Biaxial strain in the (100) plane as a control on the volume per atom of WMo3Se2S6 (Cm)

The task is to find the biaxial strain in the (100) plane at which the volume per atom of WMo3Se2S6 (Cm) reaches 19.0 Å³, within 0.1 Å³, using r2SCAN+D3(BJ) calculations in VASP 6.6.1. Runs are possible at 0, +1.5, +3 and +4.5 % only, so the answer has to be one of these settings.

The search begins at 0 %, with a result of 18.5 Å³. So far the result is too low, and because stretching a crystal usually gives it more volume, the search moves to +3 %. There the calculation gives 19.4 Å³. According to a straight line through the two latest runs, the target should be met near +1.7 %. The nearest setting, +1.5 %, gives 19.0 Å³. Here the target of 19.0 Å³ is met within the tolerance, after three runs in total.